**Finding the biaxial strain in the (110) plane at which Li2S (antifluorite) reaches a target phonon-limited electron mobility at 300 K in the strained plane**

Which biaxial strain in the (110) plane gives Li2S (antifluorite) a phonon-limited electron mobility at 300 K in the strained plane of 140 cm²/(V s), within 2 cm²/(V s)? Runs with PBEsol in Quantum ESPRESSO 7.5 are carried out until this is settled. For the mobility, the bands were fitted to HSE06 in VASP, and the electron–phonon couplings come from a GGA in Quantum ESPRESSO. Only the settings -1.5, 0, +1.5 and +3 % can be used in the calculations.

We begin at 0 % and obtain 131 cm²/(V s). This is too low. Since a single run does not show in which direction to proceed, a second run is made at +1.5 %. It gives 123 cm²/(V s). A linear estimate from the last two runs places the target near -1.7 %. We therefore run at -1.5 %, the closest setting available, and obtain 141 cm²/(V s). This agrees with the target of 140 cm²/(V s) within the tolerance, which concludes the search after three runs.

For reference, the following table summarises every run in the sequence in which it was performed.

| strain (%) | phonon-limited electron mobility at 300 K in the strained plane (cm²/(V s)) |
|---|---|
| 0 | 131 |
| 1.5 | 123 |
| -1.5 | 141 |